We search 13 crystals that contain barium for one with a bulk modulus of 24.0 GPa. A deviation of up to 5.0 GPa is accepted. Each candidate is calculated in turn with MACE-MPA-0 in MACE.

For each candidate, earlier calculations provide the volume per atom. The table collects these values.

```
candidate	structure	volume per atom (Å³)
BaSc2HfO6	Pmc2_1	12.996
Ba2Sr7	P-3m1	56.016
Ba4Zr3SnO12	P4/mmm	15.252
Ba2ZrHfO6	Fm-3m	15.142
Ba2NaLiPd2H6	P-3m1	15.507
BaSrHfSnO6	P4/mmm	14.380
Ba2Na3SrP3	Amm2	27.608
BaZn3Pb2O6	C2	16.729
Ba2CrReO6	Fm-3m	13.470
Ba3GeTe4	Pm-3m	40.694
BaNaNbSnO6	F-43m	13.745
KBaZrNbO6	F-43m	14.432
Ba2CdO3	Pnma	19.009
```

Earlier results for crystals that contain barium show a pattern. Those with a larger volume per atom mostly have a lower bulk modulus. This guides our choice among them.

First, BaSc2HfO6 is calculated. Its bulk modulus is 146.4 GPa.

Since the result is too high, the next candidate has a larger volume per atom. It is Ba3GeTe4, whose volume per atom is 40.694 Å³. The calculation gives 27.4 GPa.

This value is close enough to 24.0 GPa. The search is complete after two runs.